This page records a search for the biaxial strain in the (11-20) plane that brings the strain normal to the plane of Hf3Mo3Sn2 (R32) to -1.184 % (tolerance 0.300 %), using PBEsol in Quantum ESPRESSO. I have -2.4, -1.2, +1.2 and +2.4 % to choose from when setting up runs, and nothing in between.

I started at +2.4 %, which gives -2.639 %.

The result so far is too low. Since a crystal that is stretched in a plane usually gets thinner across it, I moved to -1.2 %, which gives 1.313 %.

The linear estimate from the last two points is about +1.1 %. I ran the closest available setting, +1.2 %, and got -1.365 %.

This run meets the target. The answer is +1.2 %, giving -1.365 %.

Here are all the runs described above, in the order I made them.

```
strain (%)  normal strain (%)
2.4                    -2.639
-1.2                    1.313
1.2                    -1.365
```